This run series determines the pressure at which the lattice parameter c of AlCo2CuO4 (C2/m) reaches 4.77 Å, within 0.01 Å. Each run is a PET-OMAD-S calculation in UPET. Only the settings 0, 3, 6 and 12 GPa are available for runs.

At 0 GPa, the first run gives 4.84 Å. The value so far is too high. Since pressure usually shortens the lattice parameters, the next setting is taken from the side this points to. That setting is 6 GPa. It gives 4.77 Å. The result is close enough to the target. The search finishes after two runs.